For Pt (fcc), we search for the share of Pt replaced by Rh that gives a lattice parameter a of 3.8168 Å within 0.0070 Å, using PBEsol in VASP. A run is possible at 0, 25, 50, 75 and 100 %, and at no setting in between or beyond.

The search begins at 0 %, which gives 3.9162 Å.

A value that is too high at the outermost setting leaves only one direction open. The search therefore tries 25 % next and obtains 3.8825 Å.

A straight line through the two latest runs hits the target at roughly 74 %. At 75 %, the nearest available setting, the result is 3.8130 Å.

The target, 3.8168 Å, is reached within the tolerance, and the search stops.